# The minimum direct gap across crystals of space group Pm that contain selenium: finding a match to a target

Here the search runs over 14 crystals of space group Pm that contain selenium, seeking a minimum direct gap of 0.49 eV within 0.06 eV. We compute one candidate at a time, with GLLB-SC in GPAW. Note for reference: the atomic positions and cells were relaxed with PBE+D3(BJ) before these calculations were run. The candidates and their known mean atomic masses are as follows.

```
candidate    mean atomic mass (u)
Mo4TeSe6S                    84.8
ZrHf3Se3S5                   85.3
WMoSeS3                      75.8
SnSeS                        76.6
W2Mo2TeSe7                  103.3
Sn2Se3S                      84.4
WMoTe2Se2                   115.5
Sb4Se3S3                     82.0
Sb2As2Te5Se                 111.0
PtSnSeS3                     81.5
MoSeS                        69.0
Bi3SbTe4Se2                 141.7
TaVSe5                       89.5
Mo4TeSeS6                    65.2
```

For crystals of space group Pm that contain selenium, previous results suggest that the minimum direct gap is mostly smaller where the mean atomic mass is higher. The choice is guided by this.

1. The first candidate is MoSeS, with a minimum direct gap of 1.68 eV.
2. The result lies above the target. We therefore move to WMoTe2Se2, with a higher mean atomic mass of 115.5 u, and obtain 1.52 eV.
3. The value exceeds the target, so we turn to a crystal with a higher mean atomic mass. For Bi3SbTe4Se2, at 141.7 u, the result is 0.40 eV.

There is no match, then. According to both the search rule and the results in hand, the crystal we want ought to have a mean atomic mass somewhere between 115.5 u and 141.7 u. None of the untried candidates lies between those values. Of everything computed, Bi3SbTe4Se2 came closest, at 0.40 eV.